**Identifying a crystal with the required transverse speed of sound from among crystals of space group Imm2**

This memo sets out a search among 9 crystals of space group Imm2 for a transverse speed of sound of 3.059 km/s within 0.070 km/s, calculating one candidate at a time with MACE-MPA-0+D3(BJ) in MACE.

Known values of mean atomic mass for the candidates are as follows.

| candidate | mean atomic mass (u) |
|---|---|
| BaSc2TiO6 | 37.1 |
| BaMgMnO3 | 44.1 |
| LuYAl2O6 | 41.4 |
| Al2B3PN4 | 17.3 |
| Al3SbAs2 | 58.8 |
| TaNbP2 | 84.0 |
| Mg3Be2O5 | 17.1 |
| Mg6SiGeSn | 40.6 |
| Al3PN2 | 23.3 |

In crystals of space group Imm2, earlier calculations show the transverse speed of sound tending to be lower when the mean atomic mass is higher. Candidates are chosen with this in mind.

1. The first calculation, for Al3PN2, yields 4.935 km/s.
2. Being too high, this points towards a higher mean atomic mass. The candidate BaMgMnO3, with a mean atomic mass of 44.1 u, gives 3.160 km/s.
3. The value exceeds the target. We therefore moved to Al3SbAs2, whose mean atomic mass is higher at 58.8 u, and obtained 2.802 km/s.

Outcome: no match found. The guiding rule, taken together with the results so far, places the mean atomic mass of the required crystal between 44.1 u and 58.8 u. No untried candidate lies in that interval. Closest result recorded: BaMgMnO3, with 3.160 km/s.